Dependence of the volume per atom of K4HgP2 (R-3m) on biaxial strain in the (11-20) plane

Calculations with r2SCAN, performed in VASP, were used to establish at which biaxial strain in the (11-20) plane the volume per atom of K4HgP2 (R-3m) came to 35.859 Å³ within a tolerance of 0.050 Å³. Only the settings -0.5, 0, +0.5 and +1 % were accessible to the calculations.

The search began at +0.5 %, where the result was 36.020 Å³.
The current value was too high, and because stretching a crystal usually gives it more volume, the search turned to the side this implied. At −0.5 % the result was 35.521 Å³.
A linear estimate put the target at approximately +0.18 %. The closest setting that could be used was 0 %, where the result was 35.770 Å³.
Between the neighbouring settings 0 % and +0.5 % the value passed the target of 35.859 Å³, yet both results remained outside the tolerance. Setting 0 % gave the closest value, 35.770 Å³, and a straight line through the two results reached the target near +0.18 %.